Calculations with PBEsol in the unnamed code are used to search 13 indium vacancies for one with a defect formation energy of 1.318 eV, within 0.200 eV. Only one candidate is calculated at a time.

For each candidate, the outward shift of the neighbours has been calculated previously. These values are collected in the table.

| candidate | crystal structure | defect | mean outward shift of neighbours (Å) |
|---|---|---|---|
| In2Ag3Au3 | Pmm2 | In vacancy, cell of 31 atoms | −0.082 |
| InS | Pnnm | In vacancy, cell of 31 atoms | 0.209 |
| InAg4 | P-6m2 | In vacancy, cell of 39 atoms | 0.006 |
| Zr2InC | P6_3/mmc | In vacancy, cell of 31 atoms | −0.002 |
| Al2In2P3N | P3m1 | In vacancy (next to 3 N and 1 P), cell of 31 atoms | 0.216 |
| GaInO3 | Cm | In vacancy (4-fold site), cell of 29 atoms | 0.050 |
| In2HgTe4 | I-4 | In vacancy (site 1 of 2), cell of 34 atoms | −0.742 |
| InTe | – | In vacancy, sheet, cell of 35 atoms | −0.772 |
| Y2ScInN4 | C2/m | In vacancy, cell of 31 atoms | 0.140 |
| YScInN3 | P3m1 | In vacancy (site 2 of 2), cell of 35 atoms | 0.122 |
| RbIn2Au4 | I4/mcm | In vacancy, cell of 27 atoms | −0.036 |
| InAlSb2 | R3m | In vacancy, cell of 27 atoms | −0.476 |
| In5CuSe8 | F-43m | In vacancy (4-fold site), cell of 27 atoms | −0.147 |

For indium vacancies, earlier results indicate that the defect formation energy is mostly higher where the outward shift of the neighbours is larger. This trend is used in choosing the next candidate.

A first calculation is made for the In vacancy in YScInN3, giving 5.268 eV. Since the result exceeds the target, the next candidate should have a smaller outward shift of the neighbours. The In vacancy in InAlSb2 is chosen (−0.476 Å), and 2.089 eV is obtained. A value above the target calls for a crystal with a smaller outward shift of the neighbours. The choice falls on the In vacancy in In2HgTe4 (−0.742 Å), which yields 2.460 eV. Against expectation, the In vacancy in In2HgTe4 has taken the search further from the target. Thus the outward shift of the neighbours alone does not decide the outcome, and further candidates must be tried. Since the result exceeds the target, the next candidate should have a smaller outward shift of the neighbours. The In vacancy in InTe is chosen (−0.772 Å), and 1.425 eV is obtained. The crystal sought has thus been found, after four runs.